Finding the pressure that gives Fe2Ni3Pt3 (Cmmm) a target maximum atomic spin moment

We ask at which pressure the maximum atomic spin moment of Fe2Ni3Pt3 (Cmmm) reaches 3.153 μB, within 0.006 μB. We answer this with PBE calculations in SIESTA. Calculations are available only at 0, 5, 10, 15 and 20 GPa.

Our first run uses 0 GPa and returns 3.200 μB.

At the edge of the available range, the first setting gives a value above the target. The search is thus restricted to one side. Setting 10 GPa is tried next and yields 3.142 μB.

The values at 0 GPa and 10 GPa lie on either side of the target. A run at 5 GPa in between yields 3.170 μB.

No available setting meets the target. The neighbouring settings 5 GPa and 10 GPa bracket 3.153 μB, but both miss the tolerance. 10 GPa comes closest and gives 3.142 μB. A straight line between the two results crosses the target near 8.0 GPa.